The strain along [1-100] under uniaxial stress is adjusted until the minimum direct gap of SiC (P6_3mc) lies within 0.01 eV of 3.35 eV. Each run uses PBE+D3 as implemented in CP2K 2026.2. The available runs cover the settings 0, +0.8, +1.6 and +2.4 %. No other setting can be run.

The first run, at 0 %, gives 3.42 eV. The first run was made at an extreme setting. Its result was too high. This left only the settings on one side as candidates. The next choice was +0.8 %, which gave 3.39 eV.

Following a straight line through the two latest results, the target should lie near +1.87 %. The run is made at +1.6 % and yields 3.35 eV. This result lies within the tolerance, so the search ends here.